We sought to identify which of 13 crystals that contain tellurium has a volume per atom of 27.6 Å³, to within 0.3 Å³, by calculating the volume per atom of one candidate at a time with r2SCAN in the unnamed plane-wave code. The mean atomic mass of every candidate is known in advance and is given in the following table.

| candidate | structure | mean atomic mass (u) |
|---|---|---|
| CdAg2SiTe4 | I-42m | 108.33 |
| NaSc2HgTe4 | P4/mmm | 102.99 |
| NaGa2AgTe4 | I-4 | 97.59 |
| Mg2Pb2TeSe3 | P3m1 | 103.44 |
| CdHg2Te2Se | P3m1 | 141.29 |
| Mg2ZnHgTe2S2 | Fmm2 | 79.24 |
| Cu2HgSnTe4 | I-42m | 119.60 |
| Al3Te4 | Fd-3m | 84.48 |
| BeTe | NiAs type | 68.31 |
| SnTe2 | Fd-3m | 124.64 |
| InAuTe2 | I-42d | 141.75 |
| CdTe | P3_221 | 120.00 |
| SnPb3Te2Se2 | Pm | 144.18 |

Earlier data for crystals that contain tellurium suggest that the mean atomic mass and the volume per atom vary together: where the mean atomic mass is higher, the volume per atom is mostly larger as well. The choice of candidates followed this pattern.

CdAg2SiTe4 was calculated first, with a volume per atom of 31.6 Å³. Since the value was too high, Al3Te4 was calculated next, its mean atomic mass of 84.48 u being lower. The result was 28.1 Å³. A linear estimate based on the two latest results puts the target near a mean atomic mass of 81.07 u. The nearest remaining candidate is Mg2ZnHgTe2S2, with 79.24 u, which yielded 27.4 Å³. This crystal thus satisfies the target of 27.6 Å³ and concludes the search.